# Search among barium vacancies in crystals that contain oxygen for a target defect formation energy

We have been working through 10 barium vacancies in crystals that contain oxygen to find one with a defect formation energy of 8.021 eV, within 0.100 eV, by calculating the defect formation energy of each candidate in turn with SevenNet-l3i5 in SevenNet.

For each of the candidates, the maximum shift of a host atom is available from previous calculations, as shown below.

| candidate | crystal structure | defect | max. shift of a host atom (Å) |
|---|---|---|---|
| Ba2TiPbO6 | P4mm | Ba vacancy, cell of 29 atoms | 0.20 |
| Ba2TiSnO6 | Amm2 | Ba vacancy, cell of 29 atoms | 0.11 |
| BaTiO3 | P4mm | Ba vacancy, cell of 29 atoms | 0.10 |
| Ba2LaTaO6 | R-3 | Ba vacancy, cell of 29 atoms | 0.23 |
| Ba2SrTi3O9 | Pm | Ba vacancy (site 1 of 2), cell of 29 atoms | 0.15 |
| Ba3MgNb2O9 | P-3m1 | Ba vacancy (site 1 of 2), cell of 29 atoms | 0.09 |
| BaSrHfTiO6 | F-43m | Ba vacancy, cell of 39 atoms | 0.08 |
| BaZrO3 | cubic perovskite | Ba vacancy, cell of 39 atoms | 0.13 |
| Ba2HfNbO6 | P4/mmm | Ba vacancy, cell of 29 atoms | 0.11 |
| Ba2TaBiO6 | R-3 | Ba vacancy, cell of 39 atoms | 0.37 |

Within barium vacancies in crystals that contain oxygen, earlier results show the maximum shift of a host atom and the defect formation energy moving in opposite directions for the most part, with a larger maximum shift of a host atom mostly meaning a lower defect formation energy, and this informed the order of the search.

1. Our starting point was the Ba vacancy in Ba2HfNbO6, for which the calculation gave 2.641 eV.
2. As that fell short of the target, the Ba vacancy in BaSrHfTiO6 followed, a crystal with a smaller maximum shift of a host atom (0.08 Å), and it gave 8.004 eV.

With this result the sought crystal had been found, and no further candidates were examined.